Among 11 crystals that contain chlorine, which one has a bulk modulus equal to 15.08 GPa, to within 2.00 GPa? We answer this by calculating the bulk modulus of candidates in turn, using PET-OMAD-S in UPET 0.3.1.

For each candidate the volume per atom has been calculated before, and the values are listed in the table.

| candidate | structure | volume per atom (Å³) |
|---|---|---|
| Cs2GeSnCl6 | P4/mmm | 30.9 |
| Cs4ClF3 | Pm-3m | 31.2 |
| Zn2Ge2N3Cl3 | R3 | 14.4 |
| CsPbBrCl2 | P4/mmm | 37.1 |
| Rb4ClF3 | Pm-3m | 26.4 |
| BaCl2 | P-62m | 28.2 |
| BaSr3Cl8 | Pm-3m | 28.5 |
| LiPdClO6 | P312 | 10.5 |
| K4Br3Cl | Pm-3m | 34.0 |
| MgAg6Cl8 | Fm-3m | 21.3 |
| K4ClF3 | Pm-3m | 22.6 |

For crystals that contain chlorine, earlier results indicate that the bulk modulus is mostly lower where the volume per atom is larger. We let this steer the search.

The search opens with BaCl2, which gives 36.63 GPa.

Too high, so a larger volume per atom is wanted. We take K4Br3Cl (34.0 Å³), which yields 15.82 GPa.

The search is complete: K4Br3Cl gives 15.82 GPa, found after two runs.